Screening films that contain silver for a target surface energy

This section searches 10 films that contain silver for one with a surface energy of 0.47 J/m², within 0.05 J/m², calculating one candidate at a time with PET-MAD-S 1.6 in UPET 0.3.1. For each candidate, earlier calculations provide the mean nearest-neighbour distance:

\begin{tabular}{lrrr}
\hline
candidate & crystal structure & film & mean nearest-neighbour distance (Å) \\
\hline
Ca2ZnAg(010) & Amm2 & 8.1 Å & 2.87 \\
AgSn2(110) & I4/mmm & 6.8 Å & 2.90 \\
InAg(11-20) & P3m1 & 9.8 Å & 2.81 \\
TiTaAl3Ag(010) & Amm2 & 6.0 Å & 2.75 \\
Al2CuAg(100) & Imm2 & 7.3 Å & 2.58 \\
ZnAgPt2(110) & P4/mmm & 6.1 Å & 2.64 \\
AgSbS(100) & Pnma & 6.2 Å & 2.44 \\
Rb2AgPdF6(100) & I4/mmm & 9.2 Å & 2.20 \\
AlAgSeS(010) & Cc & 4.2 Å & 2.33 \\
LiAgCl2(10-10) & R-3m & 8.6 Å & 2.42 \\
\hline
\end{tabular}

Guiding the choice is a trend seen in earlier results for films that contain silver: a larger mean nearest-neighbour distance mostly goes with a higher surface energy.

The first candidate is AgSn2(110), with a surface energy of 0.53 J/m². The next candidate, Ca2ZnAg(010), has a smaller mean nearest-neighbour distance (2.87 Å), as the last result was too high. It gives 0.73 J/m². With Ca2ZnAg(010), the result moved away from the target, so factors other than the mean nearest-neighbour distance play a part. The search goes on. With the value above the target, InAg(11-20) is tried next for its smaller mean nearest-neighbour distance of 2.81 Å. The result is 0.48 J/m². That is close enough to 0.47 J/m², so the search stops after three runs.